I looked for the strain along [11-20] under uniaxial stress at which the volume per atom of Si3GeSnC3 (P3m1) reaches 13.97 Å³, within 0.01 Å³, by calculating it with PBE+D3(BJ) in CP2K. Only -1.6, -0.8, 0, +0.8 and +1.6 % can be used as settings.

The first run, at +0.8 %, gives 14.10 Å³. I found the value to be too high. As stretching a crystal usually gives it more volume, the next setting to try was 0 %, and it gave 14.03 Å³. Drawing a straight line through the two most recent results puts the target at roughly −0.69 %. The nearest setting I can use is −0.8 %. It gives 13.97 Å³. The value is within the tolerance, so the search was complete after three runs.